### Which pressure gives SnSiO4 (Pmmm) the wanted minimum direct gap

For SnSiO4 (Pmmm), the pressure is varied until the minimum direct gap comes within 0.05 eV of 5.18 eV. All runs use GLLB-SC in GPAW 26.7.0. The geometries used here come from an earlier relaxation with r2SCAN. Only 0, 5, 10 and 20 GPa can be used as settings.

The first run, at 0 GPa, gives 4.16 eV. An extreme setting was tried first. The value it gave was too low. Only one direction is left open. With 10 GPa, the value is 4.70 eV.

The next setting comes from a straight line through the last two runs, which gives about 18.9 GPa. The nearest available choice is 20 GPa. The run there gives 5.19 eV. That meets the target. The answer is 20 GPa, with 5.19 eV.